In this exercise we look among 13 crystals that contain zirconium for one with a formation energy of -1.213 eV/atom, within 0.100 eV/atom. The formation energy is calculated for one candidate at a time with PBEsol in Quantum ESPRESSO.

For every candidate the mean nearest-neighbour distance is known from earlier calculations, and the table below summarises these values.

| candidate | structure | mean nearest-neighbour distance (Å) |
|---|---|---|
| ZrNbCN | P4/mmm | 2.24 |
| Zr3Al | Cu3Au type | 3.06 |
| Zr5CN4 | I4/m | 2.28 |
| Sr2ZrHfO6 | Pmm2 | 2.16 |
| ZrTi2TaSi4 | Pmmm | 2.61 |
| Zr2HfAl3Ni3 | Amm2 | 2.55 |
| ZrRh3 | Cu3Au type | 2.76 |
| ZrTa3Nb2Sn2 | Pmm2 | 2.69 |
| ZrHfO4 | Cmmm | 2.09 |
| ZrCoO3 | R-3 | 2.03 |
| ZrNiSi2 | P4/mmm | 2.69 |
| BaCa3Zr4O12 | P-42m | 2.17 |
| ZrTaCN | P3m1 | 2.25 |

Among crystals that contain zirconium, earlier results show that the formation energy is mostly higher when the mean nearest-neighbour distance is larger, which gives us a sensible order in which to test the candidates.

The calculation for ZrHfO4, our first candidate, yields -3.543 eV/atom. The result lies below the target. Following the rule of thumb, we pick a crystal whose mean nearest-neighbour distance is larger, namely ZrNiSi2 (2.69 Å), and obtain -0.557 eV/atom. A straight line through the last two results puts the target at a mean nearest-neighbour distance of about 2.56 Å. Of the candidates left, Zr2HfAl3Ni3 is closest, at 2.55 Å. It gives -0.657 eV/atom. Too high. A crystal with a smaller mean nearest-neighbour distance should bring us closer, so we try ZrTaCN with 2.25 Å, which gives -1.200 eV/atom. This crystal is therefore the one we were looking for, and the search ends here.